Finding the strain along [001] under uniaxial stress that gives GaPt3 (Cu3Au type) a chosen density

This record follows a search for the strain along [001] under uniaxial stress that brings the density of GaPt3 (Cu3Au type) to 17.550 g/cm³, within 0.010 g/cm³. All runs used MACE-MPA-0 in MACE 0.3.16. Keep in mind that runs exist for 0, +1.5, +3 and +4.5 % only.

Starting at 0 %, we obtain 17.741 g/cm³. The value so far is too high. Since stretching a crystal usually lowers its density, the next run moves to +1.5 %, which gives 17.687 g/cm³. A linear estimate from the last two runs puts the target near +5.3 %. We use the closest available setting, +4.5 %, and get 17.550 g/cm³. That is close enough to the target of 17.550 g/cm³, and the search ends after three runs.